Tuning the volume per atom of HfS2 (CdI2 type) by biaxial strain in the (0001) plane

For HfS2 (CdI2 type), the biaxial strain in the (0001) plane is varied until the volume per atom is within 0.060 Å³ of 20.686 Å³. The runs use PBE+D3(BJ) in GPAW 26.7.0. The available settings are limited to -3.6, -2.4, -1.2 and 0 %.

The first run, at -3.6 %, gives 20.278 Å³. The last result is too low. Given that stretching a crystal usually gives it more volume, the search moves to -2.4 %. This setting yields 20.711 Å³. With this result the target of 20.686 Å³ is met within the tolerance, after two runs in total.